The aim is to find, among 11 crystals of three elements, one with a band gap of 1.84 eV, to within 0.20 eV. The band gap is calculated with PBE0@PBE in GPAW, one candidate at a time. All structures were relaxed with r2SCAN before these calculations. Each candidate's mean atomic mass is known in advance:

```
candidate         mean atomic mass (u)
YNbO4 (P2/c)                      41.0
WMoO6 (P4cc)                      47.0
WTeO6 (Cmmm)                      50.9
AlIn3O6 (Cm)                      46.7
Al2In3Sb5 (Imm2)                 100.7
Ca2PI (R-3m)                      59.5
MgHgS2 (R3m)                      72.3
Cd6TeSe5 (Cm)                     99.7
Al2InSb3 (Imm2)                   89.0
HfSi5N8 (R-3m)                    30.8
TaAlO4 (Cmc2_1)                   45.3
```

Earlier results suggest that, within crystals of three elements, the band gap is mostly smaller where the mean atomic mass is higher. This informs the next choice. First comes WTeO6. Its band gap is 3.57 eV. Too high, so the search moves to a higher mean atomic mass and takes MgHgS2, with 72.3 u. The result is 2.34 eV. Drawing a straight line through the last two points gives a mean atomic mass of roughly 81.0 u. Nearest among the rest is Al2InSb3 (89.0 u), yielding 2.01 eV. Close enough to 1.84 eV, so this crystal is the one looked for.